The task is to find the biaxial strain in its plane at which the band gap of Sb2Te2Se (single layer) reaches 0.60 eV, to within 0.02 eV. Calculations with PBE in Quantum ESPRESSO 7.5 are used to answer it. Relaxed structures from PBEsol served as the starting point for these calculations. Calculations can only be run at the following settings: 0, +1, +2 and +4 %.

The initial run was made at 0 % and gave 0.91 eV. Because the first setting was at the edge of the range and its value was too high, the remaining settings all lie in one direction. +1 % follows and returns 0.82 eV. On a linear estimate the target lies at roughly +3.4 %, so the next run was at +4 %. It gives 0.59 eV. This meets the target of 0.60 eV within tolerance. The search is complete after three runs.